The question was at which biaxial strain in its plane the mean nearest-neighbour distance of SrZrTe6 (single layer) reached 3.1245 Å, within 0.0010 Å. It was answered with PET-OMat-S calculations in UPET 0.3.1. Runs were available for -0.75, 0, +0.75 and +1.5 %, and only for these.

The run at +1.5 % came first and yielded 3.1302 Å. The result up to this point was too high, and stretching a crystal usually moves its atoms apart. The search accordingly moved to 0 %, where the value was 3.1180 Å. Taking a straight line through the previous two runs, the target lay at about +0.80 %. +0.75 % was the nearest setting available and gave 3.1241 Å. Since this met the target within the tolerance, the search was complete after three runs.

The following table records every run in the order it was made.

| strain (%) | mean nearest-neighbour distance (Å) |
|---|---|
| 1.5 | 3.1302 |
| 0 | 3.1180 |
| 0.75 | 3.1241 |